### Finding the biaxial strain in the (010) plane that gives TiSi2 (Fddd) the volume per atom we want

For TiSi2 (Fddd), we look for the biaxial strain in the (010) plane that brings the volume per atom to 13.144 Å³, within 0.080 Å³. Each run uses r2SCAN in the unnamed plane-wave code. The settings we can actually compute are -3, -1.5, 0, +1.5 and +3 %, and that is the full list.

The first run, at 0 %, gives 13.966 Å³. Right now we are too high. Here the physics helps: stretching a crystal usually gives it more volume. That points us to -1.5 %, which gives 13.579 Å³. We take a linear estimate through the last two runs: about -3.2 %. The nearest available setting, -3 %, gives 13.198 Å³. We now hit 13.144 Å³ within the tolerance, which finishes the search after three runs.